The 11 crystals of space group P4/mmm are searched for an electronic permittivity of 2.374, within 0.200, by calculating one candidate at a time with PBE in VASP.

Earlier calculations give the following values of minimum direct gap for the candidates:

```
candidate  minimum direct gap (eV)
CsNaTa2O6                     2.23
HfAl2SnO6                     2.24
CsAgF2                        1.87
HfAl2PbO6                     2.99
Ca6AsPCl6                     1.83
CaCdF4                        4.24
HfAl2GeO6                     2.46
CaTi2SnO6                     1.73
Cs2BrCl                       4.45
LaGa2BiO6                     2.72
SrCaF4                        6.80
```

Among crystals of space group P4/mmm, those with a larger minimum direct gap have mostly had a lower electronic permittivity in earlier results, and the choice of candidates follows this.

1. The first candidate is HfAl2GeO6, with an electronic permittivity of 6.946.
2. Too high. Next is Cs2BrCl, whose minimum direct gap is larger at 4.45 eV, giving 2.838.
3. The result is too high, so SrCaF4 follows, with a larger minimum direct gap of 6.80 eV. It yields 2.238.

With 2.238, SrCaF4 meets the target. The search took three runs.